The aim was to find which of 11 crystals of space group I4/mmm had a volume per atom of 14.16 Å³, within 0.50 Å³. The volume per atom was calculated for one candidate at a time with PBE in VASP. Each candidate's mean atomic mass, known beforehand, is given in the table below.

```
candidate   mean atomic mass (u)
YAu2Si2                      108
YAlIn2N4                      50
Ti4Ni4Ge7                     62
Dy12In3Co2                   142
LiAu3                        149
SmTbFe2B8                     42
Fe4Ni                         56
Tl2CuPb2O6                    89
Ba3Sn2O7                      63
Mg5Te4S                       66
Ga                            70
```

The choice was guided by earlier results for crystals of space group I4/mmm, in which a higher mean atomic mass mostly went with a larger volume per atom. First, YAlIn2N4 was calculated: 12.52 Å³. Being too low, the result pointed to a higher mean atomic mass. Ti4Ni4Ge7 (62 u) was calculated next and gave 14.29 Å³. Its result matched 14.16 Å³ within the tolerance, which made it the crystal looked for.